Out of 10 crystals that contain indium, we wanted the one whose minimum direct gap is 4.45 eV, give or take 0.05 eV. Each candidate was calculated in turn with r2SCAN, using the unnamed code.

Here is the formation energy of each candidate, taken from earlier calculations:

```
candidate    structure  formation energy (eV/atom)
LiInTe2          I-42d                      −0.784
TaInO4            P2/c                      −2.631
Al2GaInP4         P3m1                      −0.566
InP        zinc blende                      −0.376
ScIn5N6           P3m1                      −0.397
InAg2BS4           I-4                      −0.470
AlIn7N8             Cm                      −0.259
GaInBN3           P3m1                      −0.149
InBN2               Cm                      −0.026
YIn2N3           P-3m1                      −0.612
```

A helpful pattern from earlier work on crystals that contain indium is that those with a higher formation energy mostly have a smaller minimum direct gap. We can use that to decide which candidate to try.

I started with GaInBN3, which gives 1.23 eV. The value is too low. Going to a lower formation energy leads to TaInO4 at −2.631 eV/atom, which gives 4.45 eV. This crystal is the answer, since its result is within the tolerance of the target.